### Search for a specified volume per atom among crystals that contain nickel

Which of 12 crystals that contain nickel has a volume per atom of 18.505 Å³, to within 0.400 Å³? To answer this, the volume per atom is calculated for individual candidates in turn, using PBE in VASP. The mean atomic masses of the candidates are known beforehand and are tabulated below.

```json
[
  {"candidate": "CoNiSi4", "structure": "C2/m", "mean atomic mass (u)": 38.33},
  {"candidate": "NiPtSiGe", "structure": "Pmn2_1", "mean atomic mass (u)": 88.62},
  {"candidate": "Hf8MnCo2Ni", "structure": "C222", "mean atomic mass (u)": 138.28},
  {"candidate": "Ni3Pd", "structure": "Pmmm", "mean atomic mass (u)": 70.62},
  {"candidate": "Hf4Ga5Ni", "structure": "P4/m", "mean atomic mass (u)": 112.13},
  {"candidate": "Hf4Ni4Si7", "structure": "I4/mmm", "mean atomic mass (u)": 76.36},
  {"candidate": "NiRhPb4", "structure": "I422", "mean atomic mass (u)": 165.07},
  {"candidate": "Zn2Ni5B2As", "structure": "P4/mbm", "mean atomic mass (u)": 52.08},
  {"candidate": "Al5FeNi", "structure": "Amm2", "mean atomic mass (u)": 35.64},
  {"candidate": "Ni11SbAs2", "structure": "Amm2", "mean atomic mass (u)": 65.52},
  {"candidate": "Ho6Ni2Sn", "structure": "Immm", "mean atomic mass (u)": 136.19},
  {"candidate": "CdNi6Hg2Pb3", "structure": "P-6m2", "mean atomic mass (u)": 123.95}
]
```

Earlier results for crystals that contain nickel show that those with a higher mean atomic mass mostly have a larger volume per atom. This guides the choice of the next candidate. A first calculation, for NiPtSiGe, gives 14.668 Å³. The result lies below the target, so CdNi6Hg2Pb3 is taken next because of its higher mean atomic mass of 123.95 u. It gives 18.462 Å³. This is the crystal that was sought, and the search ends.